# Finding a chosen Fermi velocity among crystals of space group P-6m2 that contain selenium

Here the question is which of 13 crystals of space group P-6m2 that contain selenium gives a Fermi velocity of 3.504 ×10⁵ m/s. A deviation of 0.090 ×10⁵ m/s is allowed. The Fermi velocity is calculated candidate by candidate, using PBEsol in Quantum ESPRESSO.

No calculation is needed for the mean atomic mass. It is known for every candidate, as listed.

| candidate | mean atomic mass (u) |
|---|---|
| SrTaSe2 | 106.6 |
| V2SeS | 53.2 |
| Mn2SeS | 55.2 |
| Ni2TeSe | 81.0 |
| V2TeSe | 77.1 |
| TaPbSe2 | 136.5 |
| BaTaSe2 | 119.1 |
| TaInSe2 | 113.4 |
| Fe2TeSe | 79.6 |
| NbCrSe2 | 75.7 |
| V2PSe | 53.0 |
| Cd2TeSe | 107.8 |
| Fe2SeS | 55.7 |

Earlier results for crystals of space group P-6m2 that contain selenium show a trend. Those with a higher mean atomic mass mostly have a higher Fermi velocity. This guides the choice. The first candidate is V2TeSe. Its Fermi velocity comes out at 1.829 ×10⁵ m/s. The result is below the target. A crystal with a higher mean atomic mass is needed. BaTaSe2 has a mean atomic mass of 119.1 u, and it gives 4.723 ×10⁵ m/s. Use a straight line through the two latest results. It suggests a mean atomic mass of about 101.4 u. The nearest candidate left is SrTaSe2, at 106.6 u. It gives 3.453 ×10⁵ m/s. That is close enough to 3.504 ×10⁵ m/s. So this crystal is the answer. It took three runs.